### Searching sheets that contain sulfur for a target ionisation energy

We are looking for a crystal among 10 sheets that contain sulfur whose ionisation energy is 7.126 eV, give or take 0.070 eV. Each candidate is calculated separately with HSE06@PBE in GPAW 26.7.0. We did not relax the structures with the same method. They had already been relaxed with PBE+D3(BJ).

Here are the band gaps of the candidates, all from earlier calculations.

| candidate | form | band gap (eV) |
|---|---|---|
| Li3AlGa2S6 | single layer | 3.8 |
| Hf3SeS5 | 2 layers | 1.7 |
| Hf2Se3S | 3 layers | 1.3 |
| ZrHf2Se3S3 | 2 layers | 1.4 |
| ZrHfSn2S8 | single layer | 2.2 |
| GeS2 | single layer | 2.5 |
| Re3S4Cl | 2 layers | 2.1 |
| CaBiS2F | single layer | 1.2 |
| SI2O6 | single layer | 3.3 |
| Bi2S3 | turned 180°, S over S | 1.6 |

Among sheets that contain sulfur, a larger band gap mostly goes with a higher ionisation energy, according to earlier results. That helps us decide which candidate to try.

1. The search begins with Bi2S3. Its ionisation energy is 6.641 eV.
2. The value is below the target, so we go to a larger band gap. Re3S4Cl, with 2.1 eV, gives 7.105 eV.

This is the crystal we were looking for, so the search stops here.